Which of 11 crystals that contain aluminium has a mean nearest-neighbour distance of 2.35 Å, to within 0.02 Å? Each candidate is calculated in turn with PBE in GPAW. Known values of mean atomic mass for the candidates are as follows.

| candidate | structure | mean atomic mass (u) |
|---|---|---|
| AlCuSnAs2 | Pmmm | 71.8 |
| Al2B3As5 | C2 | 46.1 |
| NaZn3Al | P6/mmm | 49.2 |
| SrLi3AlTe4 | P-43m | 71.8 |
| Ta2Al3C4 | P6_3/mmc | 54.5 |
| AlGa2As2P | P1 | 57.9 |
| Ti2TaNbAl4Ru8 | I4/mmm | 80.4 |
| Al3In2Bi5 | R3m | 135.5 |
| Al2Ga2Sb3As | Fmm2 | 79.2 |
| Nb4AlGaC2 | P-3m1 | 61.5 |
| AlInAsP | Pmn2_1 | 61.9 |

Earlier results for crystals that contain aluminium show that those with a higher mean atomic mass mostly have a larger mean nearest-neighbour distance, which guides the choice of candidate. The first candidate is AlCuSnAs2, with a mean nearest-neighbour distance of 2.63 Å. This is too high, so a crystal with a lower mean atomic mass is tried next: Al2B3As5, whose mean atomic mass is 46.1 u. It gives 2.18 Å. The last two results, joined by a straight line, reach the target at a mean atomic mass of approximately 55.8 u. The next candidate is therefore Ta2Al3C4 (54.5 u), giving 2.06 Å. Contrary to the rule of thumb, Ta2Al3C4 takes the value further from the target. Evidently the mean atomic mass is not the only factor. As the result is too low, the search moves to a higher mean atomic mass, choosing Nb4AlGaC2 (61.5 u). This gives 2.35 Å. This crystal is therefore the one that was looked for, and no further candidates need checking.